# Adjusting the volume per atom of MgSn2O5 (Cmcm) by strain along [010] under uniaxial stress

At which strain along [010] under uniaxial stress does MgSn2O5 (Cmcm) attain a volume per atom of 13.121 Å³, within a tolerance of 0.010 Å³? Calculations with rigid-ion Morse in LAMMPS are used to answer this. Runs can be carried out at -1, 0, +1 and +2 % only.

A first calculation is carried out at 0 %. It gives 12.986 Å³. With the value too low, the relation that stretching a crystal usually gives it more volume determines the side on which to continue. The run at +2 % returns 13.126 Å³. This value agrees with the target of 13.121 Å³ within the tolerance, so no further run is required.